Search of films with (010) faces that contain arsenic for a set value of ionisation energy

An ionisation energy of 5.12 eV, to within 0.03 eV, is sought among 11 films with (010) faces that contain arsenic. Each candidate in turn is calculated with r2SCAN in VASP. All crystal structures were relaxed beforehand with PBE. Previous calculations give the band gap for each of the candidates. These values are set out in the table that follows.

```
candidate         crystal structure    film  band gap (eV)
AlGa2SbAs2(010)                  Cm   8.4 Å           1.22
AlIn2AsP2(010)                 Imm2  12.4 Å           1.58
GaIn5As6(010)                    Cm   6.5 Å           0.82
Al3AsP2(010)                   Imm2  11.8 Å           1.39
AlIn2As2P(010)                   Cm   4.2 Å           2.10
Al2Ga2InAs5(010)                 Cm   4.1 Å           2.06
Al5SbAs3P(010)                 Imm2   4.1 Å           1.65
GaIn2Sb2As(010)                Imm2   6.7 Å           0.18
Al4InAs2P3(010)                  Cm   8.0 Å           1.64
TaNbAsP(010)                   Imm2   3.4 Å           0.18
B2AsN(010)                     C2/m   5.3 Å           0.40
```

Earlier results for films with (010) faces that contain arsenic show that those with a larger band gap mostly have a higher ionisation energy. This trend, which holds for films with (010) faces that contain arsenic, guides the choice of candidates.

Beginning with Al3AsP2(010), the result is 5.74 eV.

The result is above the target, which points to a crystal with a smaller band gap. GaIn2Sb2As(010), whose band gap is 0.18 eV, gives 4.77 eV.

The last two results, taken on a straight line, point to a band gap of about 0.62 eV. Of those still untried, GaIn5As6(010) (0.82 eV) lies closest, and it gives 5.11 eV.

The search therefore ends here, after three runs, with this crystal as the answer.